We searched 14 films that contain aluminium for one with an electron affinity of 4.864 eV, within 0.100 eV, calculating the electron affinity of each candidate in turn with HSE06 in VASP 6.6.1. All structures used here had first been relaxed with PBE.

The band gap of each candidate was already known from earlier calculations and is listed below.

<table>
<tr><th>candidate</th><th>crystal structure</th><th>film</th><th>band gap (eV)</th></tr>
<tr><td>ScAlO3(001)</td><td>Pnma</td><td>9.9 Å</td><td>5.140</td></tr>
<tr><td>Al4GaP5(11-20)</td><td>R3m</td><td>5.8 Å</td><td>1.141</td></tr>
<tr><td>AlGa2As2N(010)</td><td>Imm2</td><td>3.8 Å</td><td>1.524</td></tr>
<tr><td>AlN(11-20)</td><td>wurtzite</td><td>6.3 Å</td><td>3.963</td></tr>
<tr><td>AlInCu2O4(010)</td><td>C2/m</td><td>7.7 Å</td><td>1.288</td></tr>
<tr><td>Al3SbAs2(100)</td><td>I-4m2</td><td>8.3 Å</td><td>1.488</td></tr>
<tr><td>ScAlN2(11-20)</td><td>R-3m</td><td>7.6 Å</td><td>1.614</td></tr>
<tr><td>Al5As2P3(11-20)</td><td>R3m</td><td>5.9 Å</td><td>1.006</td></tr>
<tr><td>HfAl2PbO6(11-20)</td><td>P-3m1</td><td>3.5 Å</td><td>3.799</td></tr>
<tr><td>AlIn4As5(010)</td><td>Cm</td><td>8.6 Å</td><td>1.609</td></tr>
<tr><td>AlBAs2(11-20)</td><td>R3m</td><td>3.7 Å</td><td>2.224</td></tr>
<tr><td>AlP(11-20)</td><td>wurtzite</td><td>3.9 Å</td><td>3.024</td></tr>
<tr><td>GaAlAs2(11-20)</td><td>R3m</td><td>4.1 Å</td><td>2.457</td></tr>
<tr><td>AlInP2(11-20)</td><td>R3m</td><td>8.1 Å</td><td>2.177</td></tr>
</table>

Earlier results for films that contain aluminium showed that those with a larger band gap mostly had a smaller electron affinity, and this guided the choice of candidates.

AlInCu2O4(010) was taken first, and its electron affinity came out at 4.121 eV.

The value fell short of the target, so the search turned to a crystal with a smaller band gap, Al5As2P3(11-20) at 1.006 eV. The result was 4.929 eV.

This was the crystal we had been looking for, and the search ended there.